We want the biaxial strain in the (001) plane at which InCuAg (Cm) has a volume per atom of 16.96 Å³, to within 0.01 Å³. To find it we run r2SCAN in the unnamed code at several settings. Only 0, +1, +2 and +3 % are available as settings for a run.

The first run, at 0 %, gives 16.79 Å³. The current result is too low. It helps to recall that stretching a crystal usually gives it more volume. Following that, we moved to +1 %, with a result of 16.87 Å³. A linear estimate from the last two runs points to about +2.1 %. We run at the closest available setting, +2 %, and get 16.89 Å³. The last step went the right way but not far enough, so we go further, to +3 %. It gives 16.96 Å³. That is close enough to 16.96 Å³ to count, so the search ends after four runs.